Target: a lattice parameter b of 5.18 Å ± 0.01 Å for MnHO2 (P2_1/c). The setting varied is pressure, and each run is an r2SCAN calculation in VASP. The available settings are limited to 0, 4, 8 and 16 GPa.

The search begins at 0 GPa, which yields 5.25 Å. It is known that pressure usually shortens the lattice parameters. As the value at this point was too high, 4 GPa was chosen next and returned 5.18 Å. With 5.18 Å at 4 GPa, the condition is satisfied and the search ends after two runs.